Searching crystals of space group C2/m that contain silicon for a target volume per atom

The aim is to find, among 11 crystals of space group C2/m that contain silicon, one with a volume per atom of 15.197 Å³, within 0.200 Å³. Candidates are calculated one by one with PBE in VASP.

For guidance, the mean atomic mass of each candidate is given here.

<table>
<tr><th>candidate</th><th>mean atomic mass (u)</th></tr>
<tr><td>Si3SnO8</td><td>28</td></tr>
<tr><td>Cd2Ni4Si7</td><td>50</td></tr>
<tr><td>ZnSiO3</td><td>28</td></tr>
<tr><td>LuYSi2O7</td><td>39</td></tr>
<tr><td>ZrWSi4</td><td>65</td></tr>
<tr><td>Co4RuSi10</td><td>41</td></tr>
<tr><td>LaAlSi2O7</td><td>30</td></tr>
<tr><td>Ni4Au2Si7</td><td>63</td></tr>
<tr><td>Nb4SiCN2</td><td>55</td></tr>
<tr><td>Ti3SiO8</td><td>25</td></tr>
<tr><td>V4Au2Si5Sn2</td><td>75</td></tr>
</table>

Within crystals of space group C2/m that contain silicon, earlier results indicate that the volume per atom is mostly larger where the mean atomic mass is higher. This guides which candidate comes next.

1. The search starts with Nb4SiCN2, which gives 13.638 Å³.
2. This is too low, so the next candidate has a higher mean atomic mass: ZrWSi4, at 65 u. It gives 15.225 Å³.

That matches the target of 15.197 Å³, so this is the crystal sought. The search ends after two runs.